The aim is the thickness of a film with (110) faces at which the work function of TiC (rock salt) comes to 3.891 eV, within 0.010 eV. The runs use vdW-DF2 in SIESTA. All calculations use structures previously relaxed with PBE. Calculations are available only at 6.1, 9.2, 12.3 and 15.3 Å.

Starting at 15.3 Å, the value is 4.021 eV. An extreme setting was tried first and returned a value above the target. The search continues on the one side left, with 12.3 Å, which gives 4.005 eV. That moved toward the target but fell short, so the search continues to 6.1 Å, which gives 3.751 eV. The target sits between the runs at 6.1 Å and 12.3 Å. The run at 9.2 Å in between gives 3.886 eV. That result meets the target of 3.891 eV within the tolerance. The search stops after four runs.